### Strain along [010] under uniaxial stress and the volume per atom of Si13Ge (Cm)

The strain along [010] under uniaxial stress is varied until the calculated volume per atom of Si13Ge (Cm) comes within 0.020 Å³ of 20.281 Å³. All runs use Tersoff in LAMMPS. No settings other than -1.6, -0.8, 0, +0.8 and +1.6 % are accessible to calculation.

The search begins at 0 %, where the result is 20.205 Å³. At this stage the result was too low. It is known that stretching a crystal usually gives it more volume. Accordingly, the search moved to +0.8 %, where the calculated value was 20.283 Å³. This satisfies the tolerance. In total the search comprised two runs.